## Tuning the maximum zone-centre phonon frequency without LO shift of TiAsCl (P3m1) by biaxial strain in the (0001) plane

The question is at which biaxial strain in the (0001) plane the maximum zone-centre phonon frequency without LO shift of TiAsCl (P3m1) reaches 314.5 cm⁻¹, within 0.5 cm⁻¹. I answer it with PBE+D3(BJ) calculations in GPAW. For this check, calculations are possible at 0, +1, +2 and +3 % only, and I cannot add intermediate settings.

The first run, at 0 %, gives 320.7 cm⁻¹.

The first run was at the end of the setting range, and its value was too high. With only one direction left, I moved to +2 %, which gave 314.7 cm⁻¹.

That is within tolerance, so I stopped there.